Search over biaxial strain in the (0001) plane for the mean nearest-neighbour distance of Si3N4 (P31c)

Si3N4 (P31c): the biaxial strain in the (0001) plane that gives a mean nearest-neighbour distance of 1.729 Å within 0.001 Å is sought. Each run uses LDA in VASP 6.6.1. Runs are possible only at 0, +0.8, +1.6 and +2.4 %.

Starting at 0 %: 1.724 Å.

Current result: too low. Because stretching a crystal usually moves its atoms apart, +0.8 % is the setting to try next. The run gives 1.729 Å.

The target is met within tolerance after two runs. No further runs.